The surface energy of 13 films that contain magnesium is calculated one by one with PET-OMat-S (UPET 0.3.1) until one reaches 1.032 J/m² within 0.030 J/m².

Candidates with their mean nearest-neighbour distance, as calculated before:

```
candidate	crystal structure	film	mean nearest-neighbour distance (Å)
MgCd3Se2S2(010)	Cm	6.3 Å	2.51
MgCd2Te2Se(11-20)	P3m1	6.8 Å	2.69
Mg3RuC4(100)	Immm	6.8 Å	1.80
MgZnCuO3(11-20)	P3m1	6.4 Å	1.90
MgZnSeS(11-20)	P3m1	4.1 Å	2.34
LiMgHgPd(110)	F-43m	6.9 Å	2.75
MgGaInO4(11-20)	R3m	8.4 Å	1.98
MgAl2AgAu2(10-10)	P-3m1	3.9 Å	2.64
MgSiN2(11-20)	R3m	7.7 Å	1.78
KMgSb(100)	P4/nmm	9.7 Å	3.08
MgTaNbO6(100)	P-42_1m	7.1 Å	1.93
CaMgGe(110)	half-Heusler	14.4 Å	2.87
MgZnSe2(110)	I-42d	4.1 Å	2.43
```

Previous results for films that contain magnesium: larger mean nearest-neighbour distance, mostly lower surface energy. Used to order the candidates.

Start with MgTaNbO6(100): 0.906 J/m². This is too low, so the next candidate has a smaller mean nearest-neighbour distance: MgSiN2(11-20), with 1.78 Å. It gives 1.021 J/m². Accepted as the crystal looked for. Total: two runs.